Searching among films that contain niobium for a target work function

The search covers 9 films that contain niobium, of which one with a work function of 3.682 eV, to within 0.030 eV, is required. Each candidate is calculated individually with PBE in VASP 6.6.1.

The candidates, together with their mean nearest-neighbour distances from earlier calculations, are listed below.

| candidate | crystal structure | film | mean nearest-neighbour distance (Å) |
|---|---|---|---|
| Nb2ReMo2(100) | – | 13 Å, Re at the surface | 2.63 |
| Ta2NbSiC2(110) | I4mm | 8.7 Å | 2.20 |
| Nb2W2MoSi(010) | – | 9 Å, Si at the surface | 2.68 |
| NbVP2(010) | Imm2 | 4.9 Å | 2.39 |
| NbC(001) | – | 11 Å, Nb at the surface | 2.18 |
| TaNb2C3(001) | Immm | 9.5 Å | 2.17 |
| TaNbSi2(010) | Amm2 | 4.9 Å | 2.59 |
| NbN(10-10) | NiAs type | 10.3 Å | 2.17 |
| Nb2CN(11-20) | P3m1 | 8.2 Å | 2.01 |

Previous results for films that contain niobium indicate that the work function is mostly larger where the mean nearest-neighbour distance is larger. This relation informs the selection.

1. Nb2ReMo2(100) is calculated first and gives 4.473 eV.
2. This result is too high, so a crystal with a smaller mean nearest-neighbour distance is taken next: NbN(10-10), with a mean nearest-neighbour distance of 2.17 Å. It gives 3.672 eV.

This identifies the crystal sought, and the search concludes after two runs.